**Matching a set volume per atom within crystals of two elements**

The search covers 11 crystals of two elements and seeks a volume per atom of 11.73 Å³, within 0.90 Å³, using SevenNet-l3i5+D3(BJ) in SevenNet for one candidate after another.

Each candidate comes with a known mean atomic mass, given below.

\begin{tabular}{lrr}
\hline
candidate & structure & mean atomic mass (u) \\
\hline
Na3Sb & Fm-3m & 48 \\
CdTe & wurtzite & 120 \\
In2O3 & Ia-3 & 56 \\
WSe2 & P6\_3/mmc & 114 \\
ZrSe2 & CdI2 type & 83 \\
ZnO & P6\_3mc & 41 \\
CdTe & zinc blende & 120 \\
GaS & R-3m & 51 \\
Bi2Se3 & R-3m & 131 \\
SnO2 & rutile & 50 \\
GaSe & P6\_3/mmc & 74 \\
\hline
\end{tabular}

The search relies on a trend from earlier results for crystals of two elements: where the mean atomic mass is higher, the volume per atom is mostly larger as well.

The search starts with GaSe, whose volume per atom comes out at 24.59 Å³.

Since the value lies above the target, the search picks ZnO, whose mean atomic mass of 41 u is lower. It gives 12.14 Å³.

With this match, the search concludes after two runs.